At which share of Ba replaced by Sr does BaO (rock salt) have a volume per atom of 19.28 Å³? A deviation of up to 0.20 Å³ is accepted. The search uses PBE calculations run in Quantum ESPRESSO 7.5. Runs are possible only at the following settings: 0, 25, 50, 75 and 100 %.

The search starts at 0 %. The result is 21.87 Å³.
Run 1 used the outermost setting. The value was above the target. Settings past this end do not exist. The search therefore continues inward with 25 %. This run gives 20.90 Å³.
By a straight line through the last two points, the target lies near 67 %. 75 % is the nearest setting available. It yields 18.75 Å³.
Between 25 % and 75 % the result crosses the target. The run at 50 % falls in this interval. It yields 19.87 Å³.
Between 50 % and 75 % there is no further setting. Their results enclose the target of 19.28 Å³. Each result is outside the tolerance. The nearest is 75 %. It gives 18.75 Å³. The target would be reached at about 63 % on a straight line.